At which biaxial strain in the (010) plane does the volume per atom of TiMo6 (Fmmm) reach 15.722 Å³, within 0.010 Å³? Calculations with SevenNet-l3i5 in SevenNet 0.13.0 answer this. Calculations are available only at -2.4, -1.6, -0.8 and 0 %.

The search starts at 0 %. This gives 15.951 Å³. The last result was too high. In general, stretching a crystal usually gives it more volume. This led to -1.6 % as the next setting, with a result of 15.808 Å³. By a linear estimate, the target lies at about -2.56 %. The run is made at -2.4 %, the nearest possible setting. It yields 15.727 Å³. This is close enough to the target. The search took three runs in all.